This search covers 15 crystals of three elements. The target is a maximum zone-centre phonon frequency without LO shift of 335.4 cm⁻¹, within 10.0 cm⁻¹. We run PBEsol in the unnamed plane-wave code for one candidate at a time.

We already know the mean nearest-neighbour distance of every candidate from earlier calculations:

| candidate | mean nearest-neighbour distance (Å) |
|---|---|
| CuPdSn2 (P-3m1) | 2.6593 |
| In5BP6 (Cm) | 2.2967 |
| NiPdSi (Amm2) | 2.3386 |
| Ir2SiGe (Heusler) | 2.6162 |
| TiAl6W (Cmmm) | 2.6767 |
| TaNbSi (Fmmm) | 2.5931 |
| HfCdN2 (I4_1/amd) | 2.2081 |
| Zn3PbS4 (P3m1) | 2.3774 |
| Ti2TaW (Heusler) | 2.7567 |
| Sc2PSe (R-3m) | 2.6253 |
| BaZrS3 (cubic perovskite) | 2.6946 |
| Ti4NbRu5 (P4/m) | 2.6367 |
| TiBiO3 (cubic perovskite) | 2.1225 |
| CuAgN (P6_3/mmc) | 2.1750 |
| Cu2AgSn (Amm2) | 2.6829 |

This rule holds for crystals of three elements in earlier results: if the mean nearest-neighbour distance is larger, the maximum zone-centre phonon frequency without LO shift is mostly lower. It guides the search.

1. We start with In5BP6. Its maximum zone-centre phonon frequency without LO shift comes out as 581.1 cm⁻¹.
2. The result is too high, so we go to a larger mean nearest-neighbour distance. The next candidate is Ti2TaW (mean nearest-neighbour distance 2.7567 Å). We get 221.0 cm⁻¹.
3. A linear estimate from the last two results gives a mean nearest-neighbour distance of about 2.6106 Å. Among the crystals left, Ir2SiGe is nearest, at 2.6162 Å. It gives 247.8 cm⁻¹.
4. This falls short. We try Zn3PbS4, with a smaller mean nearest-neighbour distance of 2.3774 Å. It gives 334.0 cm⁻¹.

This is the crystal we were looking for.